## Finding the strain along [0001] under uniaxial stress for a target volume per atom in MnS (R-3m)

The goal is the strain along [0001] under uniaxial stress at which MnS (R-3m) has a volume per atom of 17.834 Å³, to within 0.010 Å³. Runs use PBE+rVV10L+U in VASP. Runs are only possible at the settings -0.8, 0, +0.8 and +1.6 %.

We start at 0 % and obtain 17.897 Å³.

Stretching a crystal usually gives it more volume. With the value so far too high, the search continues at -0.8 %, which yields 17.832 Å³.

That is close enough to the target of 17.834 Å³, and no further runs are needed.